**Selection of a crystal from crystals that contain sulfur by its band gap**

Using HSE06 in Quantum ESPRESSO, we compute the band gap of 9 crystals that contain sulfur one by one until a candidate reaches 8.076 eV within 0.060 eV. All calculations use structures that we first relax with r2SCAN. The table below lists the mean atomic mass, which we know in advance for all candidates.

```
candidate           mean atomic mass (u)
CaAu2SiS4 (I222)                    73.8
CaSO4 (Cmcm)                        22.7
Ca2Ag3AuSi2S8 (P2)                  57.1
HfTi3S8 (C2/m)                      48.2
Sc2S3 (C2/m)                        37.2
ZnS (wurtzite)                      48.7
Zn3CdS4 (P-43m)                     54.6
CaMgAlAgS4 (I-4)                    40.9
Mg2AlAgS4 (I-42m)                   39.0
```

The choice of candidates follows a trend seen in earlier results for crystals that contain sulfur. In these, a higher mean atomic mass usually comes with a smaller band gap. Our first calculation, for ZnS, gives 3.307 eV. This is too low, so we turn to a crystal with a lower mean atomic mass: CaSO4, with a mean atomic mass of 22.7 u, gives 8.110 eV. This crystal is therefore the one we look for, and the search ends.